A target mean nearest-neighbour distance of 2.8458 Å, with a tolerance of 0.0010 Å, is set for CdTe (wurtzite). The required biaxial strain in the (10-10) plane is located by calculations with r2SCAN in VASP. The available settings are limited to -1.6, -0.8, 0, +0.8 and +1.6 %.

The initial calculation is performed at +0.8 % and yields 2.8423 Å.

Because stretching a crystal usually moves its atoms apart, and the value so far is too low, the search was moved to +1.6 %. A value of 2.8451 Å was found.

The tolerance is met, and the search is concluded after two runs.